### Finding the biaxial strain in the (100) plane that gives HfSnSe4 (C2/m) the wanted volume per atom

The task here is to find the biaxial strain in the (100) plane at which HfSnSe4 (C2/m) has a volume per atom of 25.540 Å³, allowing 0.040 Å³ either way. The calculations use PET-OMat-S+D3(BJ) in UPET. For this question, I am limited to 0, +1.2, +2.4 and +3.6 %.

The first run, at +2.4 %, gives 25.676 Å³. My result is too high at this point. Since stretching a crystal usually gives it more volume, the next setting should be 0 %. It gives 25.174 Å³. If I draw a straight line through the last two results, it meets the target near +1.7 %. I run the closest available setting, +1.2 %, and obtain 25.529 Å³. That meets the tolerance, and the search is complete.